PBEsol calculations in Quantum ESPRESSO locate the biaxial strain in the (0001) plane that gives Li2HfMoO6 (R3) a volume per atom of 10.910 Å³, within 0.030 Å³. The setup permits calculations at -1.6, -0.8, 0, +0.8 and +1.6 % and at no other settings.

A first calculation at 0 % returns 11.060 Å³. The current result is too high, and stretching a crystal usually gives it more volume. The search therefore tries -0.8 % next and obtains 10.906 Å³. That meets the target of 10.910 Å³ within the tolerance, and the search stops.